**Fe2CoNi8Pt (Amm2): volume per atom as controlled by strain along [001] under uniaxial stress**

The question addressed here is what strain along [001] under uniaxial stress gives Fe2CoNi8Pt (Amm2) a volume per atom of 10.791 Å³, to within 0.008 Å³. Each step is a calculation with PBEsol, carried out in VASP. The available settings are limited to -3.6, -2.4, -1.2 and 0 %.

Starting at 0 %, the value obtained is 10.964 Å³.

The current value is too high, and stretching a crystal usually gives it more volume. The search therefore continued with -1.2 %, which produced 10.911 Å³.

The last two runs, joined by a straight line, point to about -3.9 %. Taking the nearest available setting, -3.6 %, gives 10.796 Å³.

That lies close enough to 10.791 Å³, and the search stops after three runs.

Below is a complete list of the runs described in this section, in chronological order.

<table>
<tr><th>strain (%)</th><th>volume per atom (Å³)</th></tr>
<tr><td>0</td><td>10.964</td></tr>
<tr><td>-1.2</td><td>10.911</td></tr>
<tr><td>-3.6</td><td>10.796</td></tr>
</table>